**Screening crystals of two elements by band gap**

We set out to find which of 10 crystals of two elements has a band gap of 3.2 eV, within 0.2 eV, calculating the band gap with LDA in ABINIT 10.8.3 for one candidate at a time. Structural relaxation had already been carried out with r2SCAN before these values were calculated.

The mean atomic mass of every candidate is already known and is listed in the table below.

| candidate | mean atomic mass (u) |
|---|---|
| InN (wurtzite) | 64 |
| PbTe (rock salt) | 167 |
| ZrO2 (fluorite) | 41 |
| SiO2 (Cc) | 20 |
| GaRu (CsCl type) | 85 |
| SiSn (P3m1) | 73 |
| ZrO2 (P4_2/nmc) | 41 |
| BaO2 (I4/mmm) | 56 |
| HfN (rock salt) | 96 |
| GeC (zinc blende) | 42 |

Since earlier work on crystals of two elements found that a higher mean atomic mass usually accompanies a smaller band gap, the candidates were chosen with this in mind.

1. We began with SiSn and obtained a band gap of 0.0 eV.
2. The result was too low. We therefore chose a candidate with a lower mean atomic mass, SiO2 with 20 u, and obtained 5.6 eV.
3. From a linear estimate based on the last two results we expected the target near a mean atomic mass of 43 u, so we took GeC, the closest remaining candidate at 42 u, and obtained 1.6 eV.
4. Since the value lay below the target, the next candidate was ZrO2 (fluorite), which has a lower mean atomic mass of 41 u, and its calculation returned 3.3 eV.

With this result the sought crystal had been found, and no further candidates were examined.